# Finding the biaxial strain in the (0001) plane that gives LaSb5O12 (R-3m) a set minimum direct gap

At which biaxial strain in the (0001) plane does LaSb5O12 (R-3m) reach a minimum direct gap of 4.37 eV, within 0.02 eV? HSEsol calculations in VASP answer this. Each structure was first relaxed with PBEsol. The search is restricted to the settings -2.4, -1.2, 0, +1.2 and +2.4 %.

Start at 0 %, which gives 4.63 eV. This is too high. To find the direction, a second run at −1.2 % gives 4.71 eV. Reversing direction, the run at +1.2 % gives 4.51 eV. A linear estimate puts the target at about +2.9 %, so +2.4 % is next and gives 4.38 eV. This lies within the tolerance. Done after four runs.